Which pressure gives PbSe (rock salt) the wanted band gap

The question was at which pressure the band gap of PbSe (rock salt) reached 0.481 eV, within 0.010 eV. We answered it with r2SCAN calculations in GPAW. Runs were possible only at 0, 1, 2 and 4 GPa.

The first run was at 0 GPa. It gave 0.609 eV. The first run sat at the edge of the available settings, and its value came out too high. That left one side to search. 2 GPa came next and gave 0.484 eV. This lay within the tolerance of the target, so we stopped.